Searching films with (11-20) faces for a target surface energy

The aim is to find, among 12 films with (11-20) faces, a crystal whose surface energy comes to 1.60 J/m² within 0.08 J/m². The surface energy of one candidate at a time is calculated with PBEsol in GPAW. The table below shows the mean nearest-neighbour distance of every candidate, as known from earlier calculations.

| candidate | crystal structure | film | mean nearest-neighbour distance (Å) |
|---|---|---|---|
| Mg2AsI(11-20) | R3m | 6.6 Å | 2.5807 |
| FePdSi4(11-20) | R-3m | 7.5 Å | 2.3006 |
| InBiTe2(11-20) | R-3m | 6.7 Å | 3.0596 |
| GaInAs2(11-20) | P3m1 | 6.2 Å | 2.4962 |
| Si2C(11-20) | P3m1 | 4.8 Å | 1.9298 |
| CdPb(11-20) | WC type | 6.8 Å | 2.9992 |
| AlInAsP(11-20) | R3m | 8.1 Å | 2.4301 |
| CrCuSe2(11-20) | R3m | 7.4 Å | 2.3678 |
| TaVC(11-20) | P3m1 | 6.0 Å | 2.0152 |
| InP(11-20) | wurtzite | 4.1 Å | 2.4784 |
| Al2BiAs(11-20) | R3m | 8.5 Å | 2.5283 |
| MoN(11-20) | WC type | 10.0 Å | 2.1166 |

Among films with (11-20) faces, earlier results indicate that a larger mean nearest-neighbour distance mostly goes with a lower surface energy, so the search was steered by the mean nearest-neighbour distance of each candidate.

For AlInAsP(11-20), the first crystal tried, the result is 0.64 J/m².

The value falls short, so MoN(11-20) is calculated next, as its mean nearest-neighbour distance of 2.1166 Å is smaller. This gives 2.25 J/m².

According to a linear estimate based on the last two results, a mean nearest-neighbour distance of about 2.2432 Å should meet the target. Of the remaining candidates, FePdSi4(11-20) lies closest at 2.3006 Å, and the calculation returns 1.62 J/m².

That result matches the target of 1.60 J/m², so this crystal is the one that was sought.